Which of these 12 crystals of space group P3m1 that contain phosphorus has a minimum optical phonon frequency of 42 cm⁻¹, within 3 cm⁻¹? We calculate the minimum optical phonon frequency with PBE+D3(BJ) in GPAW, one candidate at a time. The table below lists the volume per atom of each candidate, taken from earlier calculations.

```
candidate  volume per atom (Å³)
GaInAsP                  24.308
Ga2AsP                   21.864
Al3AsP2                  21.111
ZnHgPI                   27.344
In2AsP                   26.904
CuAsPCl                  18.250
In3SbP2                  28.383
Al3As2P                  21.947
CuSbPCl                  20.420
GaBP2                    15.816
ZrPI                     26.255
In2SbP                   29.836
```

We can use what is known about crystals of space group P3m1 that contain phosphorus. In earlier results, those with a larger volume per atom mostly had a lower minimum optical phonon frequency, and we choose the next candidate accordingly.

The search starts at CuAsPCl, and the minimum optical phonon frequency we obtain is 47 cm⁻¹. Since we are above the target, we move to a larger volume per atom. The candidate is CuSbPCl (20.420 Å³), and it gives 44 cm⁻¹. This crystal meets the target of 42 cm⁻¹ within the tolerance, so it is the one we were looking for. The search took two runs.